At which pressure does In2CuAu4Sn (Pmm2) have a volume per atom of 17.23 Å³, within 0.08 Å³? Calculations with PBEsol in VASP 6.6.1 provide the answer. It is worth keeping in mind that the runs are limited to a fixed set of settings, namely 0, 4, 8, 12 and 16 GPa.

Our first run is at 16 GPa. It gives 16.98 Å³. Our current result is too low. We know from physics that pressure lowers the volume per atom. This points to 8 GPa as the next setting, and the calculation gives 17.87 Å³. Drawing a straight line through the last two results, we expect the target near 13.8 GPa. We run the closest available setting, 12 GPa, and obtain 17.38 Å³. The search therefore ends without a setting that reaches the target within the tolerance. The results for 12 GPa and 16 GPa, which sit next to each other in the range, bracket the target of 17.23 Å³, but both lie outside the tolerance. The best we can report is 12 GPa, with 17.38 Å³, and a linear interpolation places the target at roughly 13.5 GPa.